Calculations at the MACE-MPA-0 level in MACE are used here to find at which thickness of a film with (11-20) faces the mean nearest-neighbour distance of MgZnCdO3 (P3m1) equals 1.9878 Å, within 0.0010 Å. At present, the calculations can be carried out at 5, 6.7, 8.4 and 10.1 Å only.

Starting at 10.1 Å, the calculation gives 1.9932 Å.

Starting from an end setting gave a result that is too high. The search therefore proceeds in the one direction left open, to 8.4 Å, where the result is 1.9885 Å. The search is complete after two runs, since the value meets the tolerance.